The maximum zone-centre phonon frequency without LO shift of Si (diamond) as a function of biaxial strain in the (111) plane

Using SIESTA with RPBE, we search for the biaxial strain in the (111) plane giving Si (diamond) a maximum zone-centre phonon frequency without LO shift of 502.09 cm⁻¹, within 0.50 cm⁻¹. Any run has to use one of 0, +0.5, +1 and +1.5 %.

First, at 0 %: 512.38 cm⁻¹. Because the first run already sat at one end of the range and came out too high, the search can only move to one side. With +1 %, the result is 504.75 cm⁻¹.

Drawing a straight line through the last two points puts the target near +1.35 %. We run the closest available setting, +1.5 %, and get 502.41 cm⁻¹. Since this falls within the tolerance, no further run is needed.